This page records a search among 12 crystals that contain palladium for a volume per atom of 19.4 Å³, with a tolerance of 0.4 Å³. Each candidate is calculated in turn with r2SCAN in VASP.

For every candidate, the mean atomic mass is known in advance and is listed below.

| candidate | structure | mean atomic mass (u) |
|---|---|---|
| PdSeS | P2_13 | 72.48 |
| Ag4Hg4Pd | I4/mmm | 148.92 |
| Co3PdSi3Ge | R3 | 55.01 |
| Ti4PdPt3Sn4 | P-43m | 113.16 |
| PdRuGe2 | Pmn2_1 | 88.19 |
| PdBiSe | P2_13 | 131.46 |
| Co3PdPt2O6 | C2/m | 64.11 |
| PdPt3Si2Ge2 | Pm | 111.64 |
| ZrTi2PdSi4 | Pmmm | 50.71 |
| In2Pd3Bi2 | C2/m | 138.12 |
| PdPt | Fd-3m | 150.75 |
| NaLiPd6 | C2/m | 83.56 |

Among crystals that contain palladium, a higher mean atomic mass has mostly gone with a larger volume per atom in earlier results. We use this to choose the next candidate.

The search begins with Co3PdPt2O6, giving 10.3 Å³.

This is below the target, so we move to a crystal with a higher mean atomic mass, namely Ag4Hg4Pd (148.92 u), which gives 19.2 Å³.

That matches the target of 19.4 Å³, and the search stops after two runs.